### Adjusting biaxial strain in the (001) plane to reach a chosen volume per atom in KIn2SbC (P4mm)

Calculations with PBE in CP2K were used to find the biaxial strain in the (001) plane that brought the volume per atom of KIn2SbC (P4mm) to 30.17 Å³, within 0.06 Å³. Runs were possible only at -1.5, 0, +1.5 and +3 %.

The series began at +1.5 %, with a result of 29.76 Å³.
Since the value was too low and stretching a crystal usually gives it more volume, the setting was moved to +3 %. That run gave 30.19 Å³.
The search ended here, since the result was inside the tolerance. Total: two runs.